This section determines, by PET-MAD-S 1.6 calculations in UPET, the biaxial strain in the (001) plane for which the density of LaAlO3 (cubic perovskite) is 6.654 g/cm³, within 0.010 g/cm³. No settings other than -2.25, -1.5, -0.75 and 0 % are accessible to calculation.

At 0 %, the first run yields 6.595 g/cm³.

At this stage the result was too low. It is known that stretching a crystal usually lowers its density. Accordingly, the search moved to -1.5 %, where the calculated value was 6.724 g/cm³.

The straight line through the two most recent points crosses the target at about -0.69 %. A run at -0.75 %, the nearest available setting, gives 6.659 g/cm³.

As this is within the tolerance of the target value, no further runs were made. The search required three runs.